Finding the pressure that gives ZnCu2SnO4 (P4mm) a chosen lattice parameter a

For ZnCu2SnO4 (P4mm), the question is which pressure gives a lattice parameter a of 3.823 Å within 0.002 Å. It is answered with r2SCAN+D3(BJ) calculations, run in VASP 6.6.1. Runs are possible at 0, 1, 2, 3 and 4 GPa, and not at any setting in between.

The search starts at 0 GPa, with a result of 3.830 Å. It is known that pressure usually shortens the lattice parameters. As the value obtained so far is too high, the search moves to 1 GPa, and the result there is 3.819 Å. No setting reaches the target of 3.823 Å. The neighbouring settings 0 GPa and 1 GPa give results on either side of it, but neither lies within the tolerance. The closer of the two is 1 GPa, with 3.819 Å. A straight line between the two results crosses the target at about 0.6 GPa.